Calculations with Quantum ESPRESSO at the PBEsol level are employed to determine the strain along [1-100] under uniaxial stress at which the density of NbSi2 (P6_422) equals 5.808 g/cm³ within 0.009 g/cm³. In practice this question can only be addressed at -1.5, 0, +1.5 and +3 %, since these are the only settings at which runs are possible.

A calculation at 0 % provides the starting value of 5.743 g/cm³.

The result so far was too low, and since stretching a crystal usually lowers its density, the next run used −1.5 %, which gave 5.803 g/cm³.

This lies within the tolerance, and the search ended there.